Calculations with PBEsol in Quantum ESPRESSO determine the strain along the line at right angles to a shortest lattice vector under uniaxial stress at which the mean nearest-neighbour distance of CrClO (single layer) comes to 2.0805 Å, within 0.0010 Å. Runs are available only at -1, -0.5, 0, +0.5 and +1 %.

The search starts at 0 %, which gives 2.0783 Å.

So far the value was too low. The next setting, +0.5 %, lies on the side indicated by the fact that stretching a crystal usually moves its atoms apart. Its result was 2.0839 Å. The search ends without a match. The target of 2.0805 Å lies between the results for 0 % and +0.5 %, which are adjacent settings. Neither is within the tolerance. The nearer one is 0 %, with 2.0783 Å, and linear interpolation puts the target at about +0.20 %.